### Adjustment of biaxial strain in the (0001) plane to reach a target band gap in Sc2AlGaO6 (P-6m2)

The search concerns Sc2AlGaO6 (P-6m2) and asks which biaxial strain in the (0001) plane brings its band gap to 5.281 eV, within 0.009 eV. The answer is obtained from HSE06 calculations in VASP 6.6.1. The underlying structures are those obtained from an earlier relaxation with LDA. Calculations are available only at -3, -2, -1 and 0 %.

The first run, at 0 %, gives 5.219 eV.
A value that is too low at the very edge of the range leaves only one direction open. Accordingly, −1 % is tried next, with a result of 5.275 eV.
This lies within the tolerance, and no further runs are required.